The question is which of 10 crystals of space group Amm2 has an isotopically pure lattice thermal conductivity at 300 K of 5 W/(m K), within 1 W/(m K). It is answered by calculating the isotopically pure lattice thermal conductivity at 300 K of the candidates one by one, with PET-OMat-S in UPET. For all candidates, the mean atomic mass is known in advance. It is given in the table below.

```
candidate   mean atomic mass (u)
Al3InSb4                      85
AlGa2InP4                     51
AlGa2InSb4                    96
MgZnCd2Te4                   103
Al3InN4                       31
Al2In2BiP3                    73
AlGa2InAs4                    73
Al2In2AsP3                    56
MgZnCd2Se4                    79
Al3InAs4                      62
```

Earlier results for crystals of space group Amm2 show that those with a higher mean atomic mass mostly have a lower isotopically pure lattice thermal conductivity at 300 K. This is used to guide the choice of the next candidate.

The first candidate is Al2In2AsP3, for which an isotopically pure lattice thermal conductivity at 300 K of 24 W/(m K) is obtained. This result is too high, so a crystal with a higher mean atomic mass is chosen next: MgZnCd2Se4, whose mean atomic mass is 79 u. It gives 6 W/(m K). The target, 5 W/(m K), is met within the tolerance, so the search ends with this crystal after two runs.